### Which strain along [1-100] under uniaxial stress gives MgB2 (P6/mmm) the mean nearest-neighbour distance we want?

At which strain along [1-100] under uniaxial stress does the mean nearest-neighbour distance of MgB2 (P6/mmm) reach 2.011 Å, to within 0.001 Å? Calculations with PBE+D4 in CP2K 2026.2 can answer that. The search is confined to 0, +1.5, +3 and +4.5 %, as these are the only settings at which runs can be made.

The search opens at 0 %, with a result of 2.005 Å. It is well established that stretching a crystal usually moves its atoms apart. Given that the current value is too low, +1.5 % is the natural next choice, and it yields 2.011 Å. This lands close enough to the target of 2.011 Å, and the search stops there.